The maximum zone-centre phonon frequency without LO shift of crystals of space group P6_3mc: a screening for a specified value

This search aims to identify, among 9 crystals of space group P6_3mc, one whose maximum zone-centre phonon frequency without LO shift equals 128 cm⁻¹ within 20 cm⁻¹. The maximum zone-centre phonon frequency without LO shift of each candidate is computed individually with PET-MAD-S 1.6 in UPET 0.3.1. Values of the volume per atom from earlier calculations are available for all candidates and are collected below.

| candidate | volume per atom (Å³) |
|---|---|
| HgTe | 35.58 |
| Cd2SeS | 27.02 |
| LiAlPBr | 24.74 |
| Ti2MoSiC2 | 11.95 |
| LiAlPI | 26.41 |
| NbTlSn2 | 23.70 |
| LiAlPF | 13.37 |
| WMo3N4 | 10.05 |
| LiAlPCl | 23.04 |

For crystals of space group P6_3mc, the maximum zone-centre phonon frequency without LO shift is mostly lower where the volume per atom is larger, according to earlier results. This relation informs the selection. For WMo3N4, the first candidate, the result is 616 cm⁻¹. To bring the result down, a candidate with a larger volume per atom is needed. The next calculation is for Cd2SeS, with a volume per atom of 27.02 Å³, and gives 283 cm⁻¹. A straight line through the last two results puts the target at a volume per atom of about 34.92 Å³. Of the remaining candidates, HgTe comes closest (35.58 Å³), and it gives 138 cm⁻¹. This crystal is therefore the one sought, and the search ends here.